# Volume per atom of AlCoNi (half-Heusler) as a function of biaxial strain in the (001) plane

The biaxial strain in the (001) plane required for AlCoNi (half-Heusler) to have a volume per atom of 13.59 Å³, within a tolerance of 0.02 Å³, is found through a series of PET-OMat-S calculations in UPET. Calculations are available only at the settings -2.25, -1.5, -0.75 and 0 %.

A first calculation at -2.25 % yields 13.44 Å³. Physical reasoning fixes the next step. The present value is too low, and stretching a crystal usually gives it more volume, so the search continues with -1.5 %, giving 13.50 Å³.

The last step moved in the right direction but not far enough, so the next run is made at -0.75 %. It gives 13.56 Å³. The last step did not go far enough, so 0 % follows, with a result of 13.64 Å³. No setting in the available range achieves the target of 13.59 Å³ within the tolerance. The results for -0.75 % and 0 %, which are neighbours, lie on either side of it. The nearer of the two is -0.75 %, at 13.56 Å³, and a straight line through both results crosses the target at approximately -0.47 %.

The table below collects the runs described above in chronological order.

```
strain (%)  volume per atom (Å³)
-2.25                      13.44
-1.5                       13.50
-0.75                      13.56
0                          13.64
```